For RuWO5 (Amm2), we search for the biaxial strain in the (100) plane that brings the density to 6.38 g/cm³, accepting any result within 0.02 g/cm³. All runs use PET-OMat-S in UPET. Runs are available at -1.5, -0.75, 0, +0.75 and +1.5 % and at no other settings.

The search opens with a run at 0 %, which gives 6.47 g/cm³.

The value obtained so far is too high. Since stretching a crystal usually lowers its density, the next run uses +0.75 %, which gives 6.37 g/cm³.

The target is reached at +0.75 %, where the result is 6.37 g/cm³. In total the search needed two runs.

Interpolation between the runs puts the setting for 6.38 g/cm³ itself at about +0.675 %.